Target for Ga6PN5 (P31m): a minimum direct gap of 2.38 eV, within 0.01 eV. I vary the biaxial strain in the (0001) plane and calculate each setting with HSE06@PBE in GPAW 26.7.0. The structures were relaxed beforehand with PBEsol, not with the method used here. Runs are possible at 0, +0.5, +1 and +1.5 % only, so I have to work with those points.

Run 1, at +1.5 %, gives 2.33 eV.

The first run already sat at an end of the available settings and gave a value that is too low. Only one direction is left to try. I took +1 %, which gives 2.38 eV. That is within the tolerance, so I stop here after two runs.